**Worked example: searching crystals that contain fluorine for a given mean nearest-neighbour distance**

We are given 10 crystals that contain fluorine and need one with a mean nearest-neighbour distance of 2.12 Å, to within 0.02 Å. Candidates are calculated one by one using PBEsol in VASP.

Already available for each candidate is its mean atomic mass, as listed here.

```
candidate,mean atomic mass (u)
CuSbF4 (Cmmm),43.55
CaIF (P4/nmm),61.99
CdPbF4 (P4/mmm),65.93
Li4CuF5 (I4/mmm),18.63
PbF2 (fluorite),81.73
Mo2Sn2N5F5 (Pm),42.45
Cs2CuF6 (Fm-3m),49.26
Cs2AgBiF6 (Fm-3m),69.67
SrCdF4 (P4/mmm),46.00
CsCdCO3F (P-6m2),46.33
```

For crystals that contain fluorine, a higher mean atomic mass mostly goes with a larger mean nearest-neighbour distance, as earlier results show. We use this to choose. For CsCdCO3F, the first candidate, the result is 1.84 Å. Too low, then. Next is CdPbF4, whose mean atomic mass of 65.93 u is higher, and it yields 2.40 Å. The last two results, joined by a straight line, point to a mean atomic mass of about 56.13 u. Nearest among those left is CaIF (61.99 u), which yields 2.65 Å. Here the rule of thumb fails: CaIF lies further from the target, so more than mean atomic mass matters. The search proceeds. To bring the result down, the search picks a crystal with a lower mean atomic mass: Cs2CuF6 (49.26 u). It gives 2.13 Å. This is the crystal we were looking for, so the search ends.